### Finding the biaxial strain in the (111) plane that gives Mn3SnC (Pm-3m) a desired mean nearest-neighbour distance

This section seeks the biaxial strain in the (111) plane at which Mn3SnC (Pm-3m) attains a mean nearest-neighbour distance of 2.094 Å, to within 0.002 Å, using PBEsol as implemented in VASP 6.6.1. Calculations are available only at -2.4, -1.2, 0, +1.2 and +2.4 %, so the answer can be given only in terms of these settings.

The search begins at −1.2 %, where the calculation yields 2.067 Å. The value obtained so far is too low, and since stretching a crystal usually moves its atoms apart, the next run was placed at +1.2 %, which gave 2.086 Å. A linear estimate based on the last two runs puts the target near +2.2 %. Since the closest setting available is +2.4 %, the run is made there, with a result of 2.093 Å. This falls within the tolerance around the target of 2.094 Å, so the search closes after three runs.